Among 10 crystals that contain tantalum, one with a formation energy of −0.604 eV/atom within 0.030 eV/atom is sought. PET-OMat-S calculations in UPET 0.3.1 treat one candidate at a time. Known mean nearest-neighbour distance of the candidates, from earlier calculations:

```
candidate	structure	mean nearest-neighbour distance (Å)
Ta5NbW6	Cm	2.7635
Ti2TaW5	I4/mmm	2.7672
HfTa3Si2	Fmm2	2.6329
Ta3NbP4	C2	2.5362
Ta3Nb3CN5	P4mm	2.2123
Zr4Ta2NiGe2	Amm2	2.7015
TaWMoP3	P3m1	2.4783
TiTaAlC	P-3m1	2.3292
ZrHfTaN3	P-3m1	2.2409
Ti2Ta2NiIr5	P4mm	2.6667
```

Within crystals that contain tantalum, earlier data link a larger mean nearest-neighbour distance with a higher formation energy in most cases. This guides the choice, and the rule is not applied beyond crystals that contain tantalum.

Starting with Zr4Ta2NiGe2, the calculated formation energy is −0.406 eV/atom. The result exceeds the target. Next is Ti2Ta2NiIr5, whose mean nearest-neighbour distance is smaller at 2.6667 Å, and it gives −0.545 eV/atom. A linear estimate through the last two points gives a mean nearest-neighbour distance of about 2.6519 Å, so HfTa3Si2, at 2.6329 Å, is next. It yields −0.588 eV/atom. With this result the crystal meets the target of −0.604 eV/atom, after three runs in all.